# A crystal with the wanted maximum zone-centre phonon frequency without LO shift among crystals that contain tantalum

Which of these 8 crystals that contain tantalum has a maximum zone-centre phonon frequency without LO shift of 410 cm⁻¹, within 20 cm⁻¹? The maximum zone-centre phonon frequency without LO shift is calculated with PBEsol in GPAW, one candidate at a time.

The mean atomic mass is already known for every candidate and is listed below.

| candidate | structure | mean atomic mass (u) |
|---|---|---|
| K2TaSbO6 | Fm-3m | 47.69 |
| TaMoC2 | P-6 | 75.23 |
| TaFe2W | Heusler | 119.12 |
| TaC | P6_3/mmc | 96.48 |
| TaSiC2 | P3m1 | 58.26 |
| TaWN2 | P-6m2 | 98.20 |
| TaCu3S4 | P-43m | 62.48 |
| TaSi | Cmmm | 104.52 |

The choice is guided by earlier results for crystals that contain tantalum, where the maximum zone-centre phonon frequency without LO shift is mostly lower when the mean atomic mass is higher.

The search begins with TaWN2, at 566 cm⁻¹. Since that is too high, we pick TaFe2W, whose mean atomic mass is higher at 119.12 u. Its result is 212 cm⁻¹. A linear estimate from the last two results points to a mean atomic mass of about 107.42 u. The closest remaining candidate is TaSi, at 104.52 u, and it gives 397 cm⁻¹. That matches the target of 410 cm⁻¹, so the search ends here.